## The thickness of a film with (010) faces at which GaCuSeS (Cc) reaches the target band gap

For GaCuSeS (Cc), the band gap is to be brought to 0.90 eV, within 0.06 eV, by varying the thickness of a film with (010) faces. Calculations with PBEsol in GPAW 26.7.0 supply the values. No setting other than 3.8, 7.7, 11.5 and 15.4 Å is available for a run.

At 7.7 Å, the starting point, the result is 1.24 eV. A second point is needed, as the first is too high and says nothing about the trend. At 3.8 Å the value is 2.02 eV. The change was in the wrong direction. A run at 15.4 Å, on the other side, gives 0.92 eV. This is within the tolerance, and the search ends.

All runs are collected in the following table, in chronological order.

```json
[
  {"thickness (Å)": 7.7, "band gap (eV)": 1.24},
  {"thickness (Å)": 3.8, "band gap (eV)": 2.02},
  {"thickness (Å)": 15.4, "band gap (eV)": 0.92}
]
```